## Selection by formation energy among crystals of space group Pnma

This section searches 11 crystals of space group Pnma for one whose formation energy is −2.9794 eV/atom, within 0.0700 eV/atom. Each candidate is calculated separately with SevenNet-0 in SevenNet. The mean atomic mass of each candidate is already known and is listed below.

| candidate | mean atomic mass (u) |
|---|---|
| CdTiO3 | 41.7 |
| ZnGeO3 | 37.2 |
| SnSO5 | 33.0 |
| VS | 41.5 |
| TaCuS3 | 68.1 |
| ZnSiO3 | 28.3 |
| RhSi | 65.5 |
| FeB | 33.3 |
| CdSnO3 | 55.8 |
| ZnAsS | 57.5 |
| Al2SiO5 | 20.3 |

Among crystals of space group Pnma, earlier calculations indicate that those with a higher mean atomic mass generally also have a higher formation energy, and the selection was made on this basis. For the first candidate, ZnGeO3, the formation energy comes out as −1.4916 eV/atom. Since the result is too high, Al2SiO5 is chosen next for its lower mean atomic mass of 20.3 u. Its calculated value is −2.9707 eV/atom. As the result lies within the tolerance, the search ended with this crystal.